The aim here is to find the biaxial strain in the (0001) plane at which the static permittivity of ScAlN2 (P3m1) reaches 11.51, within 0.09. Calculations with PBE in Quantum ESPRESSO 7.5 provide the answer. Runs are available at -3, -1.5, 0, +1.5 and +3 % and at no other settings.

Starting at 0 %, the calculation returns 11.90.
This result is above the target, and one run alone cannot show which way the setting should move, so the next run is made at -1.5 %, giving 11.53.
That falls inside the tolerance, which brings the search to a close.